The question here is at which pressure the band gap of YN (rock salt) reaches 0.31 eV, within 0.01 eV. We answer it with r2SCAN calculations in the unnamed plane-wave code. Keep in mind that runs are possible only at -2, -1, 0, 0.9, 2.1, 4.5, 9, 15, 22.5 and 30 GPa, and at no other setting.

A first run at −2 GPa gives 0.60 eV. Since the first run sat at one end of the range and its value was already too high, there is only one direction left to go. So we move to 2.1 GPa, which gives 0.56 eV. A straight line through the two most recent points crosses the target at about 27.73 GPa. Running at the nearest setting, 30 GPa, gives 0.31 eV. This result is close enough to the target of 0.31 eV, which ends the search.